**Lattice thermal conductivity at 300 K among crystals of space group P3m1**

We looked for a crystal among 14 crystals of space group P3m1 whose lattice thermal conductivity at 300 K is 11.5 W/(m K), with a tolerance of 1.0 W/(m K). Each candidate was calculated in turn with PET-OMAD-S in UPET.

For each candidate, the Debye temperature is known from previous calculations:

```json
[
  {"candidate": "Al3Sb2As", "elastic Debye temperature (K)": 296},
  {"candidate": "Ga3SbP2", "elastic Debye temperature (K)": 319},
  {"candidate": "HgCdTe2", "elastic Debye temperature (K)": 135},
  {"candidate": "GaAlAs2", "elastic Debye temperature (K)": 329},
  {"candidate": "InAlSb2", "elastic Debye temperature (K)": 220},
  {"candidate": "GaAlP2", "elastic Debye temperature (K)": 440},
  {"candidate": "ScGaInN3", "elastic Debye temperature (K)": 553},
  {"candidate": "GaAlSb2", "elastic Debye temperature (K)": 251},
  {"candidate": "Al6Sb2AsP3", "elastic Debye temperature (K)": 359},
  {"candidate": "AlGa2N3", "elastic Debye temperature (K)": 664},
  {"candidate": "Al2Ga4Sb3P3", "elastic Debye temperature (K)": 295},
  {"candidate": "ZnBeS2", "elastic Debye temperature (K)": 472},
  {"candidate": "Zn3CdSeS3", "elastic Debye temperature (K)": 286},
  {"candidate": "Ga2In4As3P3", "elastic Debye temperature (K)": 274}
]
```

Earlier results for crystals of space group P3m1 show that those with a higher Debye temperature mostly have a higher lattice thermal conductivity at 300 K. We used this to guide which candidate to try.

First we calculated Al6Sb2AsP3: 19.6 W/(m K).

This is too high, so next we tried a crystal with a lower Debye temperature: Ga3SbP2, whose Debye temperature is 319 K. It gives 17.1 W/(m K).

From a straight line through the last two results, the target lies at a Debye temperature of about 229 K. The nearest candidate left is InAlSb2, with 220 K, giving 10.6 W/(m K).

This crystal fits the target of 11.5 W/(m K), and the search ends after three runs.